### Search among crystals that contain sodium for a specified effective hole mass

The aim is to identify, among 12 crystals that contain sodium, one whose effective hole mass equals 2.60 mₑ within 0.10 mₑ. Each candidate is calculated separately in VASP using PBE. Earlier calculations provide the band gap for every candidate, as given in the following table.

```
candidate	band gap (eV)
Ba4NaSb3O (I4/mcm)	0.61
Ba2NaLiBi2 (P-62m)	0.38
Na2GaCoO4 (P-3m1)	1.01
NaLiSiH6 (F-43m)	1.54
NaLiSi4N6 (Cm)	4.46
Na3BiSbCl9 (P3m1)	2.54
NaSc2AgO4 (C2/m)	2.24
NaCrSe2 (C2/m)	0.70
Na2MnZnSb2 (P-4m2)	0.37
Na2SeO (P-6m2)	0.35
Na2Ta2S3O3 (R3)	1.17
NaCrSeS (R3m)	0.93
```

The search is guided by earlier results for crystals that contain sodium: in these, a larger band gap is mostly accompanied by a larger effective hole mass.

1. The first candidate is Na2GaCoO4, whose effective hole mass comes out as 7.04 mₑ.
2. With the value too high, Na2SeO is chosen next for its smaller band gap of 0.35 eV. The calculation returns 0.66 mₑ.
3. A straight line through the last two results puts the target at a band gap of about 0.55 eV. Among the remaining candidates, Ba4NaSb3O comes nearest, with 0.61 eV, and it gives 0.69 mₑ.
4. This lies below the target. With its larger band gap of 0.93 eV, NaCrSeS is calculated next and gives 2.64 mₑ.

The result is within the tolerance, and the search ends with this crystal.